The search ran over 10 point defects in crystals that contain indium, looking for a change in volume per atom of -1.3 % within 0.3 %. Candidates were calculated one after another with vdW-DF-cx in SIESTA.

From earlier calculations we already had the distance to the site's neighbours of each candidate, listed below.

```
candidate,crystal structure,defect,mean distance to neighbours (Å)
In2SbP,Pmm2,25% Te,2.93
In2SeS,R3m,"I-doped, cell of 28 atoms",3.01
La2In8Co,P4/mmm,12.5% Pb,3.37
Zn3AlInO6,R3m,16.7% Cl,2.61
InSe,P-6m2,25% Re,2.44
Al3InSb4,P-43m,25% Ge,2.56
InCuAgPt,Pmmm,25% Zn,2.84
LiInO,P4/mmm,"F-doped, cell of 24 atoms",2.28
GaInS2,P-6m2,12.5% Cd,2.58
In4Sb2AsP,R3m,"6.25% Si, −0.5% biaxial strain in the (0001) plane",2.50
```

For point defects in crystals that contain indium, earlier results suggested that when the distance to the site's neighbours was larger, the change in volume per atom was mostly larger too. That steered the choice.

Our first calculation was for InSe with 25% Re and gave a change in volume per atom of -9.1 %. With the result below the target, we chose InCuAgPt with 25% Zn, which had a larger distance to the site's neighbours at 2.84 Å, and got 0.2 %. Since the result was above the target, we moved to a smaller distance to the site's neighbours and took Zn3AlInO6 with 16.7% Cl (2.61 Å), which gave 12.9 %. This time the rule of thumb failed. Zn3AlInO6 with 16.7% Cl took us further from the target, so the distance to the site's neighbours was not all that counted. We kept going. To bring the value down, the next pick had a smaller distance to the site's neighbours. It was In4Sb2AsP with 6.25% Si, whose distance to the site's neighbours was 2.50 Å, and the result was -1.1 %. That matched -1.3 %, which made this the crystal we had been after.